Calculations with SevenNet-l3i5 in SevenNet 0.13.0 are used to locate the share of In replaced by Al at which InAs (zinc blende) has a maximum zone-centre vibration frequency of 298.51 cm⁻¹, within 8.00 cm⁻¹. Calculations are available only at 0, 25, 50, 75 and 100 %.

The initial run is made at 100 % and gives 364.59 cm⁻¹. A value that is too high at the extreme setting of the range leaves only one direction open. The search continued with 50 % and obtained 328.08 cm⁻¹. A straight line through the previous two results crosses the target at about 10 %. Taking the nearest available setting, 0 %, yields 196.76 cm⁻¹.

Since the results at 0 % and 50 % bracket the target, 25 % is chosen next. The value there is 302.79 cm⁻¹. This lies within the tolerance, and the search ends after four runs. By interpolation between the runs, the setting for exactly 298.51 cm⁻¹ is about 24.0 %.